Which of 12 crystals that contain nitrogen has an elastic constant C11 of 393.85 GPa, within 10.00 GPa? We calculate the elastic constant C11 one candidate at a time with PET-OMat-S in UPET 0.3.1.

The formation energy of each candidate is known from earlier calculations and is listed in the following table.

| candidate | formation energy (eV/atom) |
|---|---|
| Zr2HfN3 (I4/mmm) | -1.82 |
| Nb3V2CN4 (R-3m) | -0.83 |
| CaHfPN (R3m) | -1.31 |
| Ge3Sn3N8 (R3) | 0.18 |
| LaVBN (P4/nmm) | -0.82 |
| AlGa2PN2 (P3m1) | -0.40 |
| TiTaNb2N4 (P4/mmm) | -1.12 |
| YAlInN3 (P3m1) | -0.76 |
| Zr4VN5 (R-3m) | -1.63 |
| In2TeN (R-3m) | 0.26 |
| Al3As2N (I-4m2) | -0.51 |
| TiTa2CN2 (P-6m2) | -1.02 |

Previous results for crystals that contain nitrogen suggest that their elastic constant C11 mostly falls as the formation energy rises, being lower where the formation energy is higher. This relation guided which candidates were tried.

For the first candidate, TiTa2CN2, the calculation gives 518.31 GPa.

With the result too high, the search moves to AlGa2PN2, whose formation energy of -0.40 eV/atom is higher, and obtains 199.05 GPa.

The straight line through the last two points reaches the target at a formation energy near -0.78 eV/atom, and YAlInN3, whose formation energy of -0.76 eV/atom is closest among those left, yields 290.85 GPa.

This is too low, so a crystal with a lower formation energy comes next: Nb3V2CN4, whose formation energy is -0.83 eV/atom. It gives 398.83 GPa.

This crystal therefore meets the target of 393.85 GPa, which completes the search after four runs.